### Finding the pressure at which Ni2Pt2Si3Ge (Pm) reaches a target density

Which pressure gives Ni2Pt2Si3Ge (Pm) a density of 10.543 g/cm³? We accept results within 0.030 g/cm³. The calculations use VASP with PBEsol. The choice is limited to 0, 2.5, 5, 7.5 and 10 GPa. A run at a setting in between is not possible.

The first setting is 7.5 GPa. It gives 10.421 g/cm³.

From physics we know that pressure raises the density. The current value is too low, so we move to 10 GPa. The result is 10.539 g/cm³. It is within the tolerance. So two runs were enough to reach the target.